Screening crystals that contain magnesium by effective electron mass

Task: among 10 crystals that contain magnesium, find one with an effective electron mass of 0.323 mₑ to within 0.020 mₑ. Candidates are calculated one after another with LDA in GPAW. Structures come from an earlier relaxation with r2SCAN.

For a start, here is the band gap of each candidate from earlier calculations.

\begin{tabular}{lr}
\hline
candidate & band gap (eV) \\
\hline
SrMgTe2 (R-3m) & 1.6 \\
Mg2TiGeO6 (Cc) & 3.6 \\
MgZnSi2As4 (I-4) & 1.0 \\
MgZnPI (Pmm2) & 1.4 \\
MgCdB4H16 (Cmm2) & 4.2 \\
LiMg2InS4 (I-42m) & 2.5 \\
Mg2TiSiO6 (Cm) & 3.4 \\
MgPbTeSe (R3m) & 0.4 \\
Mg5Hg3SeS7 (P3m1) & 0.6 \\
Mg2GeSnO6 (Cc) & 2.0 \\
\hline
\end{tabular}

The choice is guided by earlier results for crystals that contain magnesium, where a larger band gap mostly came with a larger effective electron mass.

Run 1 is Mg2GeSnO6, and the effective electron mass comes out as 0.351 mₑ. Since the value exceeds the target, the next candidate is SrMgTe2, whose band gap is smaller at 1.6 eV. Its result is 0.309 mₑ. That settles it: this is the crystal we were looking for.